To establish the biaxial strain in the (001) plane that gives Al2GaAs2P (Cm) a band gap of 1.310 eV (tolerance 0.010 eV), a series of PBEsol calculations was performed with VASP 6.6.1. Runs are available at -2.25, -1.5, -0.75 and 0 % and at no other settings.

At -0.75 %, the initial run gave a value of 1.245 eV. With the value too low and only one run available, the direction was uncertain, so a second calculation was carried out at 0 %. It gave 1.307 eV. With this value inside the tolerance, the search was concluded.